Calculations with LDA in VASP 6.6.1 determine the biaxial strain in the (0001) plane at which Hf3SnO8 (P3m1) has a band gap of 3.832 eV, to within 0.006 eV. Runs are available only at 0, +0.5, +1 and +1.5 %.

Starting at 0 %, the calculation gives 3.874 eV. Run one sat at the edge of the available settings and came out too high. With one side left to search, +0.5 % is next. Result: 3.848 eV.

By a linear estimate the target lies at about +0.81 %. The next run is at the nearest available setting, +1 %: 3.817 eV. Result: no suitable setting. The target, 3.832 eV, is bracketed by +0.5 % and +1 %, which are adjacent among the available settings. Neither is within tolerance. The nearest value, 3.817 eV, comes from +1 %. Interpolating linearly gives about +0.76 %.

Runs, in order of execution:

```
strain (%)  band gap (eV)
0                   3.874
0.5                 3.848
1                   3.817
```